One at a time, candidates from 15 crystals that contain arsenic are calculated with r2SCAN in the unnamed code until one shows a volume per atom of 24.03 Å³, within 0.60 Å³. The candidates and their known mean atomic masses are as follows.

| candidate | structure | mean atomic mass (u) |
|---|---|---|
| Li4Zn4AsP3 | P-43m | 38 |
| Al3Ga2InAs2P4 | Cm | 51 |
| GaInAs2 | R3m | 84 |
| AlGa3Sb3As | Cm | 85 |
| Al3InAsP3 | Cm | 45 |
| Al3In2As3P2 | R3m | 60 |
| TaAs | WC type | 128 |
| ZnTlAsSe | R3m | 106 |
| CdSnAs2 | I-42d | 95 |
| B5As2P2N | R3m | 28 |
| Sr6Li2SbAsO12 | R-3 | 42 |
| Ga6Sb2AsP3 | P3m1 | 69 |
| Al5Sb3As2 | Imm2 | 65 |
| Ga2SnPbAs2P2 | Cm | 85 |
| GaIn2AsP2 | Imm2 | 73 |

Previous results for crystals that contain arsenic show mean atomic mass and volume per atom rising mostly together, those with a higher mean atomic mass having a larger volume per atom. This guides the selection.

1. The calculation for the first candidate, Al5Sb3As2, yields 26.66 Å³.
2. Too high a result calls for a lower mean atomic mass. The choice falls on Al3Ga2InAs2P4, whose mean atomic mass is 51 u, and it gives 22.06 Å³.
3. The last two results, joined by a straight line, point to a mean atomic mass of about 57 u. The next candidate is Al3In2As3P2, whose mean atomic mass of 60 u comes closest, and it gives 24.01 Å³.

The value matches 24.03 Å³ within the tolerance, so this is the crystal sought.